This search looks for a crystal with an ionisation energy of 6.615 eV, within 0.090 eV, among 12 single layers. The ionisation energy is calculated with HSE06 in VASP 6.6.1, one candidate at a time. Structure relaxation was done in a separate step with PBEsol.

Each candidate has a band gap from earlier calculations. These values are collected in the following table.

| candidate | band gap (eV) |
|---|---|
| Zr2TeSe3 | 0.34 |
| Bi2Sb2Te5S | 1.05 |
| Bi3SbTe4Se2 | 1.16 |
| WMo2Te6 | 1.64 |
| MgTiO3 | 5.10 |
| CuSbBr4 | 1.92 |
| Zr8Te3SeS12 | 0.53 |
| BiSbI6 | 2.92 |
| Ge4Te3S | 0.91 |
| CdSnAs2S6 | 1.97 |
| GaS | 3.39 |
| Ge4TeSe3 | 1.14 |

Earlier results for single layers show that those with a larger band gap mostly have a higher ionisation energy. This guides the choice of candidates.

The search begins with GaS, which gives an ionisation energy of 6.823 eV. This result is too high. The next candidate therefore has a smaller band gap. It is BiSbI6, with a band gap of 2.92 eV. Its result is 6.651 eV. The sought crystal has been found. No further candidates are checked.